For TaZn2 (cubic Laves), the strain along [111] under uniaxial stress giving a density of 11.554 g/cm³ within 0.006 g/cm³ is located with PBE calculations in the unnamed code. The settings available for runs are limited to -1, -0.5, 0, +0.5 and +1 %.

At +1 %, a value of 11.497 g/cm³ is obtained. It is known that stretching a crystal usually lowers its density. With the current value too low, +0.5 % was therefore chosen next, and 11.526 g/cm³ was obtained. The linear estimate based on the last two runs is +0.02 %. Taking the nearest available setting, 0 %, yields 11.555 g/cm³. This result lies within the tolerance of the target value, so no further runs were made.